## The volume per atom of Y4Sb2Te3 (P-43m) as a function of pressure

The question taken up next concerns Y4Sb2Te3 (P-43m): which pressure gives it a volume per atom of 33.769 Å³, to within 0.400 Å³? It is settled by calculations with r2SCAN in VASP 6.6.1. Calculations are available at 0, 2, 4 and 8 GPa and at no other settings.

The first run, at 4 GPa, gives 36.354 Å³. With the current result too high, the next step follows from the fact that pressure lowers the volume per atom. That step is 8 GPa, and its value is 33.887 Å³. Here the result agrees with the target of 33.769 Å³ to within the tolerance, and the search closes after two runs.